**Screening of films with (100) faces by work function**

To find a work function of 5.73 eV within 0.02 eV among 8 films with (100) faces, the candidates are calculated one by one with PBEsol in GPAW. Earlier calculations provide the mean nearest-neighbour distance for all candidates. These values are collected below.

| candidate | crystal structure | film | mean nearest-neighbour distance (Å) |
|---|---|---|---|
| TaWGe4(100) | Cmmm | 4.7 Å | 2.63 |
| Si5Ge2C3(100) | C2 | 3.8 Å | 1.97 |
| YRu2Si2(100) | I4/mmm | 6.2 Å | 2.49 |
| Mn2Ga5(100) | P4/mbm | 8.7 Å | 2.55 |
| GaCoAgSb(100) | Pmn2_1 | 9.4 Å | 2.48 |
| VO2(100) | P4_2/mnm | 9.1 Å | 1.83 |
| In3Bi2Sb(100) | – | 8 Å, Bi at the surface | 3.06 |
| Cu2Sb(100) | P4/nmm | 5.9 Å | 2.51 |

Within films with (100) faces, earlier results link a larger mean nearest-neighbour distance to a smaller value of work function in most cases. The candidates are chosen accordingly.

Starting with Si5Ge2C3(100), the work function is found to be 4.91 eV.

Because the result is too low, VO2(100) is calculated next. Its mean nearest-neighbour distance of 1.83 Å is smaller, and it yields 5.74 eV.

This is the crystal that was looked for, and the search ends.